The aim was to find which of 13 films that contain hafnium had an ionisation energy of 6.424 eV, within 0.100 eV. The ionisation energy was calculated for one candidate at a time with PBE in Quantum ESPRESSO.

The table below records the band gap of each candidate, taken from earlier calculations.

| candidate | crystal structure | film | band gap (eV) |
|---|---|---|---|
| HfTiO4(001) | P2_1/c | 5.2 Å | 2.961 |
| Hf2SO3(100) | – | 10 Å, S at the surface | 2.070 |
| HfTiC2(10-10) | R-3m | 3.7 Å | 0.424 |
| Sr2HfRuO6(100) | I4/m | 5.7 Å | 0.200 |
| Zr3Hf2O10(100) | – | 9 Å, Hf at the surface | 3.138 |
| Zr2HfTiO8(010) | Cmmm | 6.8 Å | 3.431 |
| HfTiSi2C4(11-20) | P3m1 | 8.1 Å | 0.967 |
| HfSiTe4(110) | Cmc2_1 | 3.8 Å | 1.409 |
| HfNF(100) | Pmn2_1 | 8.3 Å | 1.893 |
| Sr2HfSnO6(100) | I4/m | 8.7 Å | 2.462 |
| HfAl2CdO6(11-20) | P-3m1 | 3.4 Å | 2.834 |
| HfSnO4(101) | I4_1/amd | 9.7 Å | 1.952 |
| ZrHf3O8(010) | Immm | 6.9 Å | 4.064 |

For films that contain hafnium, earlier results indicated that the ionisation energy was mostly higher when the band gap was larger. Candidates were picked on that basis.

1. The first calculation, for Sr2HfSnO6(100), returned 5.934 eV.
2. Since the value fell short of the target, HfTiO4(001) was chosen for its larger band gap of 2.961 eV. Its result was 6.691 eV.
3. Linear estimate of the band gap at the target: about 2.785 eV. Nearest remaining candidate: HfAl2CdO6(11-20) (2.834 eV). Result: 6.482 eV.

It matched 6.424 eV within the tolerance, which identified it as the crystal looked for. The search took three runs.